For Si2N2O (Cmc2_1), I searched for the biaxial strain in the (001) plane that gives a minimum direct gap of 5.5 eV within 0.1 eV, using LDA in VASP. There are no runs outside -3, -2, -1 and 0 %, so intermediate settings cannot be checked.

I began at 0 % and got 5.0 eV.
Result of the first run is too low, and it was taken at the outermost setting. The search therefore continues on the only side left, with −1 %, giving 5.1 eV.
The change was in the right direction but too small. A run at −3 % gives 5.5 eV.
The target was 5.5 eV, and this result is within the tolerance, which ends the search.

All runs described above, in the order they were made:

```
strain (%),minimum direct gap (eV)
0,5.0
-1,5.1
-3,5.5
```